Goal: find which of 16 crystals of space group I4mm comes to a bulk modulus of 126 GPa, within 7 GPa. I ran MACE-MPA-0 in MACE, one candidate after another. I collected the volume per atom of the candidates from earlier calculations in this table:

```
candidate     volume per atom (Å³)
NiMoGe                      13.217
HfTiN2O                     15.931
In2Ni3Au                    16.431
LaInRh2Pb                   23.645
EuGaRu2As                   19.043
CoPdRuSi6                   14.643
NiPt3Si4                    13.819
CoCuRu                      12.260
Ca4BiAs                     30.749
TaVWSi6                     13.591
Ba2Pd4SbAsP2                22.745
CoCuPt                      13.114
Mn2CoNi2                    10.953
AlFeMo                      13.200
GdAl3Ni                     18.173
KLi2CuO2                    13.562
```

In earlier results for crystals of space group I4mm, the bulk modulus is mostly lower when the volume per atom is larger. This trend guides the choice. I started with TaVWSi6, which gives 226 GPa. To bring the value down I chose Ba2Pd4SbAsP2, with a larger volume per atom (22.745 Å³). It gives 47 GPa. The linear estimate from the last two points gives a volume per atom of about 18.705 Å³. Of the remaining crystals, EuGaRu2As comes closest at 19.043 Å³, with 94 GPa. A straight line through the last two results puts the target at a volume per atom of about 16.522 Å³. The nearest candidate left is In2Ni3Au (16.431 Å³), and it gives 94 GPa. Too low. I moved to NiPt3Si4, whose volume per atom is smaller at 13.819 Å³, and got 195 GPa. Linear estimate: volume per atom of about 15.603 Å³. Nearest candidate left: HfTiN2O (15.931 Å³), result 130 GPa. This crystal fits the target within the tolerance, and I stopped the search after six runs.